**Al (bcc) and the volume per atom needed for a target pressure**

At which volume per atom does the pressure of Al (bcc) reach 4.8 GPa, within 0.5 GPa? Calculations with revPBE in VASP 6.6.1 answer this. Each candidate setting must come from this list: 15.826, 16.116, 16.513, 16.543 and 17.89 Å³.

The search opens at 15.826 Å³ with a result of 6.4 GPa. The current value is too high. It is known that a smaller volume means a higher pressure, so the search shifts to 16.116 Å³ and finds 4.8 GPa. This one is within the tolerance, and the search finishes.